### The band gap of crystals of space group Cm: a search for a target value

Our goal is a band gap of 0.87 eV, within 0.04 eV, and the candidates are 8 crystals of space group Cm. Each is calculated separately with optB88-vdW using CP2K. Before these calculations, the crystal structures had been relaxed with a different method, namely r2SCAN+rVV10.

Each candidate's mean atomic mass, known beforehand, appears in the table that follows.

```
candidate     mean atomic mass (u)
W2Te3Se                      138.2
W4Te5Se3                     134.2
W4TeSe7                      118.0
Nb4Te5S3                      92.2
Ta4Te5S3                     121.5
Ge2Sb4Te7Se                  114.6
W4Te5S3                      122.5
W2Mo2Te5Se2S                 115.6
```

For crystals of space group Cm, earlier results suggest that the mean atomic mass and the band gap tend to rise together: a higher mean atomic mass mostly comes with a larger band gap. This guides the choice of candidates.

The search begins with Ge2Sb4Te7Se, which yields 0.24 eV. Because the last value is too low, the next candidate should have a higher mean atomic mass. W2Te3Se, at 138.2 u, is chosen and yields 0.84 eV. With that, the search is over, since this crystal matches the target within the tolerance after two runs.